Finding the biaxial strain in the (100) plane that gives SrCrO2 (P4/mmm) a target mean nearest-neighbour distance

For SrCrO2 (P4/mmm), which biaxial strain in the (100) plane brings the mean nearest-neighbour distance to 2.147 Å, within 0.003 Å? Each trial is an optPBE-vdW calculation in VASP. The available settings are -1, 0, +1 and +2 %. There are no runs at any other setting.

We start at +1 %. That gives 2.159 Å. The value so far is too high. Since stretching a crystal usually moves its atoms apart, the next setting to try is -1 %, on the side that this points to. It gives 2.142 Å. Draw a straight line through the last two points: it hits the target near -0.4 %. We take 0 %, the closest setting, and get 2.157 Å. -1 % and 0 % are neighbouring settings, and the target of 2.147 Å lies between their results. Neither result is within the tolerance, so no setting qualifies. The closest is -1 %, at 2.142 Å. A straight line between the two results reaches 2.147 Å at about -0.7 %.